The target is a volume per atom of 22.066 Å³ for Si12Ge3Sn (Cm), with a tolerance of 0.030 Å³. We vary the biaxial strain in the (100) plane and calculate each setting with PET-MAD-S 1.6 in UPET. We can run the calculation at 0, +0.8, +1.6 and +2.4 %, and at no other setting.

We start at +0.8 % and obtain 21.635 Å³. The result so far is too low, and stretching a crystal usually gives it more volume. On that basis the search continues with +1.6 %, which returns 21.858 Å³. The last two points, joined by a straight line, suggest about +2.35 %. We take the nearest available setting, +2.4 %, which gives 22.084 Å³. Since this is within the tolerance, we stop here.